The following question is considered: which of 11 crystals of space group P-3m1 has a minimum optical phonon frequency of 167.2 cm⁻¹, within 5.0 cm⁻¹? The minimum optical phonon frequency is obtained with PBEsol in VASP, one candidate after another. The table below lists the bulk modulus of the candidates, as obtained in earlier calculations.

```json
[
  {"candidate": "SrMg2As2", "bulk modulus (GPa)": 51.0},
  {"candidate": "HfV2C3", "bulk modulus (GPa)": 295.0},
  {"candidate": "NaLi2LaP2", "bulk modulus (GPa)": 53.6},
  {"candidate": "Y2Se3", "bulk modulus (GPa)": 60.6},
  {"candidate": "Al3Ni2", "bulk modulus (GPa)": 142.6},
  {"candidate": "In2BSb3", "bulk modulus (GPa)": 48.2},
  {"candidate": "Al2Ni", "bulk modulus (GPa)": 121.4},
  {"candidate": "BaMg2Sb2", "bulk modulus (GPa)": 39.6},
  {"candidate": "Y3Mg2Sn", "bulk modulus (GPa)": 54.0},
  {"candidate": "BaCd2Sb2", "bulk modulus (GPa)": 41.5},
  {"candidate": "CdPb2Te3", "bulk modulus (GPa)": 48.4}
]
```

Among crystals of space group P-3m1, earlier results indicate that the minimum optical phonon frequency is mostly higher where the bulk modulus is higher. The candidates are selected with this in mind.

A value of 76.3 cm⁻¹ results for Y2Se3, the first candidate. Since the value falls short of the target, a candidate with a higher bulk modulus is chosen, namely Al3Ni2 (142.6 GPa). The calculation yields 202.4 cm⁻¹. A straight line through the last two points meets the target at a bulk modulus of about 119.7 GPa. The candidate nearest to this among those left is Al2Ni (121.4 GPa), which gives 170.1 cm⁻¹. Since this value lies within the tolerance, the crystal is identified as the one that was sought, three runs having been made in all.